InAs (rock salt) and share of In replaced by Ga: a step-by-step search for a wanted bulk modulus

Our question is at what share of In replaced by Ga the bulk modulus of InAs (rock salt) reaches 83.6 GPa, allowing a tolerance of 0.5 GPa. To answer it, we run calculations with PBEsol in VASP 6.6.1. Only 0, 25, 50, 75 and 100 % are available as settings for the runs, and any answer must be chosen from among them.

We begin with a first run at 25 %, which gives 74.2 GPa. That lies below the target, and one run alone cannot tell us the direction. A second run at 75 % gives 78.9 GPa. The last step went in the right direction but not far enough, so we continue further to 100 %. This gives 83.4 GPa. The result lies within the tolerance, which means the search is finished. Reaching 83.6 GPa took three runs.

The table below lists every run described above, in the order in which we carried them out.

| share replaced (%) | bulk modulus (GPa) |
|---|---|
| 25 | 74.2 |
| 75 | 78.9 |
| 100 | 83.4 |